### Screening crystals that contain cadmium for a prescribed effective electron mass

Which of the 13 crystals that contain cadmium has an effective electron mass of 0.105 mₑ? A result within 0.008 mₑ is accepted, and the effective electron mass is obtained for each candidate separately from r2SCAN calculations in GPAW 26.7.0.

For each candidate, the band gap has been calculated previously. These values are collected in the table.

| candidate | band gap (eV) |
|---|---|
| Cd6TeSe3S2 (Pm) | 0.801 |
| GaInCdSe4 (I-4) | 1.654 |
| Cd6HgTe6Se (Cm) | 0.800 |
| MgCdSi2P4 (I-4) | 1.731 |
| ZnIn4CdS8 (F-43m) | 1.748 |
| Zn3CdO4 (Cm) | 0.744 |
| BaMgCdTeO6 (F-43m) | 0.847 |
| CsCdCl3 (cubic perovskite) | 2.457 |
| Zn3Cd2HgS6 (P1) | 1.665 |
| Zn2Cd9HgS12 (Cm) | 1.494 |
| CdHgS2 (Cm) | 0.705 |
| HfCd4SiO8 (P2/m) | 1.709 |
| CdZnS2 (Ima2) | 1.879 |

Earlier results for crystals that contain cadmium show that those with a larger band gap mostly have a larger effective electron mass. This is used to guide the choice of the next candidate.

The first candidate chosen is Cd6HgTe6Se. Its effective electron mass is calculated as 0.073 mₑ. Since the result falls short of the target, the next candidate should have a larger band gap. Cd6TeSe3S2 is chosen (0.801 eV), and 0.105 mₑ is obtained. This crystal meets the target within the tolerance, and no further candidates are examined after two runs.